Finding the biaxial strain in the (001) plane that gives SrCl2 (fluorite) a chosen band gap

At which biaxial strain in the (001) plane does the band gap of SrCl2 (fluorite) reach 5.522 eV, within 0.020 eV? Calculations with RPBE in Elk 10.4.9 answer this. Before these calculations, the structures had been relaxed with another method, PBEsol. Calculations are available only at the following settings: 0, +1, +2 and +3 %.

A first run at 0 % yields 5.733 eV.

Since the first run already sat at one end of the range of settings and its value was too high, the remaining candidates all lie on one side of it. Of these, +2 % comes next, and it gives 5.529 eV.

The result lies within the tolerance, so no further runs are needed.